### Finding the right maximum zone-centre phonon frequency without LO shift among crystals of four elements

Which of 14 crystals of four elements has a maximum zone-centre phonon frequency without LO shift of 307 cm⁻¹, to within 20 cm⁻¹? To find out, the maximum zone-centre phonon frequency without LO shift is calculated for one candidate at a time with SevenNet-0 in SevenNet 0.13.0.

The volume per atom of every candidate is known from earlier calculations and is listed here.

<table>
<tr><th>candidate</th><th>volume per atom (Å³)</th></tr>
<tr><td>Sr2ZrMnO6 (P4/mmm)</td><td>13.41</td></tr>
<tr><td>LiZr2GaO6 (P4/mmm)</td><td>13.87</td></tr>
<tr><td>CdSn2Pb3Te6 (Cmmm)</td><td>33.58</td></tr>
<tr><td>Hf3CoNiSi3 (Amm2)</td><td>15.28</td></tr>
<tr><td>ZrTiSn2O8 (I-4)</td><td>11.43</td></tr>
<tr><td>Hf2GeSnO8 (P2/m)</td><td>11.92</td></tr>
<tr><td>MgGe2SnN4 (Cm)</td><td>14.04</td></tr>
<tr><td>ZnCuSn2O6 (R3)</td><td>11.79</td></tr>
<tr><td>In4SbAsP2 (P-42m)</td><td>29.57</td></tr>
<tr><td>Zr3WSi2Ge2 (Pm)</td><td>17.43</td></tr>
<tr><td>AlGaIn2S6 (R3)</td><td>20.39</td></tr>
<tr><td>ZrTi2Pb3O9 (P4mm)</td><td>14.23</td></tr>
<tr><td>Cs2YTa2O8 (P4/mmm)</td><td>17.89</td></tr>
<tr><td>LiGaSeS (I2_12_12_1)</td><td>22.27</td></tr>
</table>

The choice is guided by what earlier results show for crystals of four elements: those with a larger volume per atom mostly have a lower maximum zone-centre phonon frequency without LO shift.

Beginning with Sr2ZrMnO6, we obtain a maximum zone-centre phonon frequency without LO shift of 599 cm⁻¹. Since the value is above the target, a crystal with a larger volume per atom comes next. LiGaSeS, whose volume per atom is 22.27 Å³, yields 295 cm⁻¹. This is the crystal being sought, so the search ends here.